Finding the strain along [100] under uniaxial stress that gives Ta6AsCN4 (Pm) a wanted volume per atom

We want the volume per atom of Ta6AsCN4 (Pm) to come to 13.129 Å³, within 0.007 Å³, by changing the strain along [100] under uniaxial stress. Calculations with PBE in VASP show when it does. Only the settings 0, +1, +2 and +3 % are available for runs.

The search begins at 0 %, which gives 12.983 Å³. The current value is too low. Since stretching a crystal usually gives it more volume, we choose +1 %, and the result is 13.033 Å³. A straight line through the last two runs reaches the target at about +2.9 %. The nearest available setting is +3 %, which gives 13.131 Å³. This meets the target within the tolerance, and the search ends.